The aim is to find the shear strain between [001] and [110] that brings the mean nearest-neighbour distance of MnFe3N (P4/mmm) to 1.9932 Å, within 0.0006 Å. We answer this with PBEsol in VASP. The available settings are limited to 0, +2.25, +4.5 and +6.75 %.

Our starting point is 0 %, with a result of 2.0049 Å. The result at the extreme setting exceeds the target, which leaves settings on a single side. Of these, +4.5 % is the next to run, and it returns 1.9969 Å. The last two runs define a straight line that meets the target at about +6.6 %. We therefore calculate at +6.75 %, the nearest option, which gives 1.9931 Å. This value is within the tolerance, which ends the search.